At which biaxial strain in the (0001) plane does the strain normal to the plane of Sb (R-3m) reach 2.4 %, within 0.2 %? PBEsol calculations in VASP are used to find out. Calculations are available only at -2, -1, +1 and +2 %.

Starting from -1 % gives 1.1 %.

The search moves to -2 %, because the value is too low and a crystal that is stretched in a plane usually gets thinner across it. The result there is 2.4 %. This is within the tolerance, so the search ends after two runs.